Finding the biaxial strain in the (001) plane that gives ReMo4 (C2/m) a chosen volume per atom

The aim is to find the biaxial strain in the (001) plane at which ReMo4 (C2/m) has a volume per atom of 15.54 Å³, within 0.02 Å³. Method: PET-OMat-S in UPET 0.3.1. The search is limited to -1, -0.5, 0, +0.5 and +1 %, as runs at other settings are not possible.

The first run, at 0 %, gives 15.63 Å³. So far the result is too high. Because stretching a crystal usually gives it more volume, the search moves to -1 %, which gives 15.47 Å³. The last two results, joined by a straight line, hit the target at about -0.56 %. A run at -0.5 %, the nearest setting, gives 15.55 Å³. Close enough to the target. Search finished after three runs.